Among 11 crystals that contain aluminium, a crystal with an effective electron mass of 0.30 mₑ, within 0.02 mₑ, was sought by calculating the effective electron mass of one candidate after another with PBE in CP2K. For each candidate, the band gap had already been calculated. These values are as follows.

```
candidate    structure  band gap (eV)
AlGaInN3            Cm          1.147
Al3SbAs2         I-4m2          1.113
TaNbAl2O8          I-4          2.969
NaAlO2        P4_12_12          3.549
YAl2InO6           R32          2.174
AlNO4           P6_3mc          4.092
YScAl2O6        P2_1/c          3.281
Al3In2Sb2P3         Cm          0.781
LaLu2AlO6         P3m1          2.802
CaZrAl2O6       P4/mmm          1.769
Li3AlGa2O6        C2/m          4.072
```

The choice was guided by earlier results for crystals that contain aluminium, in which a larger band gap usually accompanied a larger effective electron mass.

The initial candidate, Al3In2Sb2P3, has a calculated effective electron mass of 0.09 mₑ.

This is too low, so a crystal with a larger band gap is taken next: Al3SbAs2, with a band gap of 1.113 eV. It gives 0.11 mₑ.

Since the value falls short of the target, the next candidate is CaZrAl2O6, whose band gap is larger at 1.769 eV. Its result is 0.60 mₑ.

Drawing a straight line through the last two points suggests a band gap of roughly 1.367 eV, and AlGaInN3, at 1.147 eV, is the closest candidate left. Its value is 0.15 mₑ.

The search ended without a match. Taken together, the results and the rule that guided the search place the sought crystal at a band gap between 1.147 eV and 1.769 eV, yet none of the remaining candidates falls within that interval. The closest value obtained was that of AlGaInN3, at 0.15 mₑ.